We search 13 crystals that contain gallium for one with an effective electron mass of 0.126 mₑ within 0.020 mₑ, calculating effective electron mass with PBEsol in VASP 6.6.1 for one candidate at a time.

From earlier calculations, the candidates have the following minimum direct gaps:

| candidate | structure | minimum direct gap (eV) |
|---|---|---|
| ScAl2GaO6 | I-42m | 2.189 |
| AlGaAsN | I2_12_12_1 | 1.316 |
| YSc2GaN4 | P1 | 0.647 |
| Ga2HgSe4 | I-4 | 0.916 |
| Ga5As4P | Imm2 | 0.664 |
| Y3Al2GaN6 | P3m1 | 1.740 |
| Sc5GaN6 | P-6m2 | 1.510 |
| Y3Sc2Ga3N8 | Cm | 1.402 |
| Ga4In2AsP5 | Cm | 0.512 |
| LiGaC | P6_3/mmc | 1.707 |
| Ga2BN3 | R3 | 2.577 |
| Ga4N3F3 | C2 | 1.364 |
| AlGa3In4N8 | P-4 | 0.576 |

For crystals that contain gallium, a larger effective electron mass is mostly found together with a larger minimum direct gap, according to earlier results. Candidates are chosen accordingly.

The first calculation, for Ga2HgSe4, yields 0.101 mₑ. The last value lies below the target. Moving to a larger minimum direct gap, Ga4N3F3 (1.364 eV) is calculated, and 0.200 mₑ is obtained. The next candidate, AlGaAsN, has a smaller minimum direct gap of 1.316 eV, chosen because the last result was too high. Its result is 0.139 mₑ. This crystal meets the criterion. The search ends after three runs.